### Finding the pressure at which ScAl3 (Cu3Au type) attains a chosen lattice parameter a

Using r2SCAN in GPAW, I searched for the pressure at which the calculated lattice parameter a of ScAl3 (Cu3Au type) equals 3.95 Å to within 0.01 Å. Calculations can be carried out only at the following settings: 0, 4, 8 and 12 GPa.

The first run, at 0 GPa, gave 4.09 Å. The value obtained so far was too high. Since pressure usually shortens the lattice parameters, I chose 8 GPa as the next setting, which gave 3.99 Å. A linear estimate from the last two runs places the target near 11.2 GPa. I therefore ran at 12 GPa, the closest setting available, and obtained 3.95 Å. The result agrees with the target within the tolerance, and the search was complete after three runs.

The table below lists all the runs described above in the order in which I carried them out.

```
pressure (GPa)  a (Å)
0                4.09
8                3.99
12               3.95
```